Which of 11 films that contain molybdenum has a density of states near the Fermi level of 0.39 states/eV per atom, within 0.03 states/eV per atom? To find out, we calculate the density of states near the Fermi level of one candidate after another with PBEsol in Quantum ESPRESSO.

The table below gives the mean nearest-neighbour distance of the candidates, as obtained in earlier calculations.

```
candidate       crystal structure                     film  mean nearest-neighbour distance (Å)
Mo3PC2(10-10)                   –    8 Å, P at the surface                                 2.17
MoB2(11-20)                  R-3m                    6.0 Å                                 1.88
Nb2WMo2(110)                 C2/m                    4.2 Å                                 2.48
VMoC2(10-10)                 R-3m                    5.2 Å                                 1.94
RuMoSi(110)          half-Heusler                    8.1 Å                                 2.41
Ta2W2Mo(010)                   Cm                    4.5 Å                                 2.60
Co2MoB4(001)                    –  12 Å, Co at the surface                                 1.92
TaNbW2Mo2(010)               Amm2                    4.5 Å                                 2.60
MoB4(110)                    Immm                    5.1 Å                                 1.81
NiMoP2(11-20)            P6_3/mmc                    8.3 Å                                 2.26
HfMoSi(001)                  Pnma                   16.3 Å                                 2.56
```

For films that contain molybdenum, previous results indicate that the density of states near the Fermi level is mostly higher where the mean nearest-neighbour distance is larger. This trend is used to choose candidates. For VMoC2(10-10), the first crystal calculated, the result is 0.61 states/eV per atom. The result lies above the target. We therefore move to a smaller mean nearest-neighbour distance and calculate MoB4(110) (1.81 Å), which yields 0.39 states/eV per atom. Since this is within the tolerance of the target, no further crystals need to be examined.